### Adjusting the biaxial strain in the (001) plane to reach a set volume per atom in Y2C3N6 (C2/m)

The biaxial strain in the (001) plane at which the volume per atom of Y2C3N6 (C2/m) attains 12.2 Å³, within 0.1 Å³, was located by means of PBEsol calculations in the unnamed code. Runs are available at -4.5, -3, -1.5 and 0 % and at no other settings.

The first run was performed at 0 % and gave 12.5 Å³. The next setting, -3 %, was selected on physical grounds: the value so far was too high, and stretching a crystal usually gives it more volume. This run gave 11.9 Å³.

From a linear estimate through the last two runs, the target should be reached at roughly -1.5 %. At -1.5 %, the closest accessible setting, the value was 12.2 Å³. With this value inside the tolerance, the search was concluded.